For Li (hcp), runs with PBEsol in Quantum ESPRESSO 7.5 were used to locate the share of Li replaced by Zn that gives a density of states near the Fermi level of 0.322 states/eV per atom ± 0.010 states/eV per atom. Calculations are available only at the following settings: 0, 12.5, 50 and 100 %.

The search begins at 100 %, where the result is 0.222 states/eV per atom.
A value that is too low at the outermost setting leaves only one direction open. This was the outcome of the first run, and the search continued with 50 %, which gave 0.320 states/eV per atom.
The result is close enough to 0.322 states/eV per atom, so no further runs are needed. The search took two runs.